I have 10 crystals that contain tungsten to choose from and want one with a formation energy of −0.4083 eV/atom, within 0.0300 eV/atom. The formation energy is calculated with rev-vdW-DF2 in VASP, candidate by candidate. The following table lists the mean nearest-neighbour distance for every candidate, as known from earlier calculations.

| candidate | structure | mean nearest-neighbour distance (Å) |
|---|---|---|
| W2TeSe3 | Pmn2_1 | 2.58 |
| WTeSe | Pnma | 2.61 |
| WPbTe2S2 | P3m1 | 2.86 |
| W2Te3Se | Imm2 | 2.67 |
| LiAuWCl6 | R3 | 2.40 |
| Nb2WS6 | P-6m2 | 2.45 |
| TaWMo2Se8 | P-6m2 | 2.56 |
| ReWSe2S2 | P3m1 | 2.45 |
| TaWTe4 | P-6m2 | 2.77 |
| Ta2W4C5N | Cm | 2.20 |

Within crystals that contain tungsten, the earlier data show that a larger mean nearest-neighbour distance usually means a higher formation energy. This guides which crystal I look at next.

For WTeSe, the first crystal I calculate, the result is −0.2843 eV/atom. Too high, so the next candidate should have a smaller mean nearest-neighbour distance. I pick TaWMo2Se8, with 2.56 Å, which gives −0.6721 eV/atom. The linear estimate from the last two results is a mean nearest-neighbour distance of about 2.59 Å. Among the remaining crystals, W2TeSe3 with 2.58 Å is nearest, and its result is −0.4130 eV/atom. This crystal meets the requirement, so no further candidates need to be checked.